This record follows a search for the share of Ge replaced by Si that brings the volume per atom of ZrFe6Ge6 (P6/mmm) to 12.3 Å³, within 0.1 Å³. All runs used MACE-MPA-0 in MACE. Results can be looked up for the settings 0, 16.7, 50, 83.3 and 100 %, but not for any intermediate setting.

A first calculation at 83.3 % yields 12.5 Å³. That is too high, and one run alone does not show which way to go, so a second run is made at 16.7 %. It gives 13.6 Å³. A straight line through the last two runs reaches the target at about 95 %. The nearest setting available is 100 %, which gives 12.2 Å³. The result lies within the tolerance, and no further runs are needed.

Here are all the runs from this section, in the order they were made.

| share replaced (%) | volume per atom (Å³) |
|---|---|
| 83.3 | 12.5 |
| 16.7 | 13.6 |
| 100 | 12.2 |